The target is a volume per atom of 27.78 Å³ ± 0.04 Å³ for HfTe2 (CdI2 type). The required strain along [1-100] under uniaxial stress is found from PBE+D3(BJ) runs in VASP. The accessible settings are restricted to -4.5, -3, -1.5 and 0 %.

Starting at 0 % gives 28.53 Å³.

Because stretching a crystal usually gives it more volume, a value that is too high points to −3 %. It gives 28.01 Å³.

A linear estimate from the last two runs points to about −4.3 %. We run the nearest setting, −4.5 %, and obtain 27.77 Å³.

With this result within tolerance, the search for 27.78 Å³ ends.